The question addressed was at which pressure the lattice parameter a of ZrTi4N5 (Immm) attains 3.010 Å, within 0.001 Å. It was answered by GFN1-xTB calculations performed with tblite 0.8.0. Only the settings 0, 1.5, 3 and 6 GPa can be used for the runs.

A first calculation was made at 0 GPa, yielding 3.016 Å. So far the result is too high. It is known that pressure usually shortens the lattice parameters. Accordingly, 3 GPa is chosen as the next setting, and 3.004 Å is obtained.

Drawing a straight line through the last two points yields about 1.5 GPa for the target. The next run was therefore performed at 1.5 GPa, giving 3.010 Å. The target of 3.010 Å is thus met within the tolerance, and the search is ended after three runs.